**Looking through crystals of space group R3 for a target minimum direct gap**

This search goes through 10 crystals of space group R3, calculating one minimum direct gap at a time with PBEsol in GPAW, until one comes within 0.100 eV of 4.669 eV. The formation energy of each candidate is known from earlier calculations and is listed below.

```
candidate	formation energy (eV/atom)
Si6Ge7Sn	0.035
ZrTiCd2O6	-2.361
ScAl3O6	-3.163
NaLiNb2O6	-2.599
ScAl2InO6	-2.805
Sc2SnPbO6	-2.494
WSn3Pb3O12	-1.580
Y3AlO6	-3.419
Mg2ZrTiO6	-3.065
Ti2ZnCdO6	-2.379
```

In earlier results for crystals of space group R3, the formation energy and the minimum direct gap mostly move in opposite directions, so a higher formation energy points to a smaller minimum direct gap. This guides the choice.

First, we calculate Mg2ZrTiO6. The result is 3.290 eV. Since the result is below the target, we look for a lower formation energy. Y3AlO6, at -3.419 eV/atom, gives 4.663 eV. That is close enough to 4.669 eV, and the search among the crystals is complete.